Looking through crystals of space group Cmc2_1 for the right effective hole mass

Using VASP 6.6.1 with rev-vdW-DF2, I went through 13 crystals of space group Cmc2_1 one at a time to find one with an effective hole mass of 1.009 mₑ, within 0.060 mₑ.

The table lists the band gap of each candidate, known from previous calculations.

| candidate | band gap (eV) |
|---|---|
| HCl | 5.63 |
| Sn2SbS2Br3 | 0.82 |
| HBr | 4.43 |
| CdSnO2 | 0.30 |
| GeSnO2 | 1.51 |
| Sn2SbS2I3 | 0.67 |
| ClF3 | 2.64 |
| Ge4TeSe3 | 0.47 |
| Ge4Se3S | 0.77 |
| Sn4Te3S | 0.34 |
| MgGeO2 | 1.84 |
| SiP | 1.11 |
| BrF3 | 2.00 |

Among crystals of space group Cmc2_1, a larger band gap has mostly gone with a larger effective hole mass in earlier results, so the search uses that as a guide.

I started with SiP, which gives an effective hole mass of 0.714 mₑ.

The result is below the target, so the next candidate should have a larger band gap. GeSnO2 has 1.51 eV and comes out at 1.008 mₑ.

That matches the target of 1.009 mₑ, and the search is done after two runs.